**The ionisation energy of films that contain selenium and the selection of a candidate**

Calculations with HSEsol in VASP are used, one candidate at a time, to find which of 9 films that contain selenium has an ionisation energy of 5.848 eV to within 0.050 eV. Before these calculations, all structures were relaxed with LDA.

From earlier calculations, the band gap is available for every candidate. These values appear in the table that follows.

\begin{tabular}{lrrr}
\hline
candidate & crystal structure & film & band gap (eV) \\
\hline
NaNbSeS(11-20) & P-6m2 & 8.5 Å & 0.5 \\
Hg2TeSe(11-20) & P3m1 & 8.8 Å & 1.4 \\
CdHgSeS(11-20) & R3m & 6.3 Å & 2.1 \\
CdSe(10-10) & wurtzite & 7.4 Å & 2.2 \\
Sc2GeTe3Se(010) & Imm2 & 5.7 Å & 0.9 \\
Fe3Se2S4(001) & – & 8 Å, Se at the surface & 1.9 \\
Cd2TeSe(11-20) & P3m1 & 8.8 Å & 2.4 \\
TlBiTeSe(11-20) & R3m & 4.3 Å & 1.8 \\
MgSnSeS(11-20) & R3m & 5.9 Å & 2.3 \\
\hline
\end{tabular}

Among films that contain selenium, a larger band gap has mostly gone with a higher ionisation energy in earlier results, and the choice of candidates follows this.

With CdHgSeS(11-20) as the first candidate, the result is 6.094 eV. Too high a result points to a smaller band gap, and Fe3Se2S4(001), at 1.9 eV, is calculated next, yielding 5.838 eV. Since the result is close enough to the target of 5.848 eV, this is the crystal sought, found after two runs.